**The minimum direct gap across films with (100) faces and the choice of a candidate**

The aim of this numerical experiment is to find, among 11 films with (100) faces, one whose minimum direct gap is 2.1 eV within 0.2 eV. The minimum direct gap is calculated with PBE in VASP 6.6.1, one candidate at a time.

The starting point is the mean nearest-neighbour distance of the candidates, taken from earlier calculations and given in the following table.

```
candidate        crystal structure                     film  mean nearest-neighbour distance (Å)
In5Sb4As(100)                I-4m2                    4.7 Å                               2.7761
SrCdGeTe4(100)                   –  13 Å, Te at the surface                               2.7828
Li2AgSb(100)                  Cmcm                    8.1 Å                               2.7468
Na2LiCo3O6(100)               C2/m                   18.9 Å                               1.9920
CO2(100)                  P4_12_12                    4.1 Å                               1.2499
YTaO4(100)                   I-4m2                    4.0 Å                               1.9689
ZrHfO4(100)                   Pmmn                    3.6 Å                               1.9926
Ga5SbP4(100)                  Imm2                    6.0 Å                               2.3977
YZnAsO(100)                 P4/nmm                    4.0 Å                               2.2826
ZrO2(100)                   Pca2_1                    5.3 Å                               2.0191
LaCuTeO(100)                P4/nmm                    4.2 Å                               2.3826
```

The choice of candidate follows a trend seen in earlier results for films with (100) faces: where the mean nearest-neighbour distance is larger, the minimum direct gap is mostly smaller.

For CO2(100), with which the search opens, the result is 4.8 eV. To bring the value down toward the target, a crystal with a larger mean nearest-neighbour distance is chosen next: Na2LiCo3O6(100), at 1.9920 Å, which gives 0.6 eV. This is too low, so the next candidate should have a smaller mean nearest-neighbour distance. We choose YTaO4(100), whose mean nearest-neighbour distance is 1.9689 Å, and obtain 4.7 eV. The search ends here without a match. Judging from the results so far and the rule that guided the selection, the sought crystal should have a mean nearest-neighbour distance between 1.9689 Å and 1.9920 Å, yet none of the untried candidates falls within that interval. The closest result was that of Na2LiCo3O6(100), with 0.6 eV.